To find which of 11 crystals of space group Cmmm has a density of 4.62 g/cm³ within 0.20 g/cm³, we run r2SCAN calculations in the unnamed plane-wave code, one candidate at a time.

The candidates and their known mean atomic mass are as follows.

| candidate | mean atomic mass (u) |
|---|---|
| Nb3Pd | 96.28 |
| Zr3MoN4 | 53.21 |
| ZrSiO4 | 30.55 |
| Ti2SiGe | 49.11 |
| LiNb2O5 | 34.09 |
| GaAlN2 | 31.18 |
| V2ZnAl5 | 37.77 |
| NbBiO4 | 60.98 |
| ZrGeO4 | 37.98 |
| VSi | 39.51 |
| VW3 | 150.62 |

Earlier work on crystals of space group Cmmm suggests a helpful rule for them: where the mean atomic mass is higher, the density is mostly higher as well. This guides the choice. First up is VSi, which gives 5.17 g/cm³. Too high, so a lower mean atomic mass is called for. The next choice is LiNb2O5, at 34.09 u, and it yields 4.66 g/cm³. That settles it: this is the crystal the search set out to find.